## Choosing the biaxial strain in the (001) plane for a target density in Mg4Te3Se (Cm)

Our goal here: a density of 3.622 g/cm³ for Mg4Te3Se (Cm), within 0.006 g/cm³, by choosing the right biaxial strain in the (001) plane. All runs are done with PBEsol in SIESTA 5.4.2. The available settings are -1.5, 0, +1.5 and +3 %. Nothing in between can be computed.

The first setting is 0 %, which gives 3.657 g/cm³. The result so far is too high. Since stretching a crystal usually lowers its density, the next run uses +3 %, which gives 3.594 g/cm³. Drawing a straight line through the last two results, the target lies near +1.7 %. The nearest available setting, +1.5 %, gives 3.619 g/cm³. That falls within the tolerance, so the search is finished.

To keep track of what was done, the runs are summarised here in the order they were made.

\begin{tabular}{lr}
\hline
strain (\%) & density (g/cm³) \\
\hline
0 & 3.657 \\
3 & 3.594 \\
1.5 & 3.619 \\
\hline
\end{tabular}